## The bulk modulus as a selection criterion for crystals that contain carbon

The bulk modulus is to be calculated with MACE-MPA-0 in MACE 0.3.16, one crystal at a time, until one of 11 crystals that contain carbon is found with a value of 294 GPa, within 10 GPa. The following values of volume per atom come from earlier calculations on the candidates.

| candidate | volume per atom (Å³) |
|---|---|
| HfCrCN (Cm) | 10.00 |
| Nb2Cr2CN (P2_1/m) | 11.53 |
| In2CS (P3m1) | 20.99 |
| NbGaGeC (P3m1) | 17.00 |
| Ti5CN4 (I4/m) | 9.59 |
| Ni8CN (P4/mmm) | 10.11 |
| Ti2Mo2CN (Pm) | 12.28 |
| Ta4NbVC2N4 (P3m1) | 10.74 |
| VW4C5 (P-6m2) | 10.08 |
| Ti5GeSnC5 (Cm) | 11.83 |
| GeSnPb7C7 (P3m1) | 19.99 |

In earlier results for crystals that contain carbon, those with a larger volume per atom mostly had a lower bulk modulus. This trend is used to decide which candidate to try next. The first run is for In2CS and gives 42 GPa. The value is too low. We move to a smaller volume per atom and take Ti2Mo2CN (12.28 Å³), which gives 222 GPa. The result lies below the target, which points to a smaller volume per atom. The next candidate is VW4C5, with 10.08 Å³, and it gives 460 GPa. The straight line through the two latest results reaches the target at a volume per atom near 11.61 Å³, so Nb2Cr2CN, at 11.53 Å³ the nearest remaining choice, is calculated next. It gives 300 GPa. This value satisfies the tolerance, and the search among the crystals stops with this one.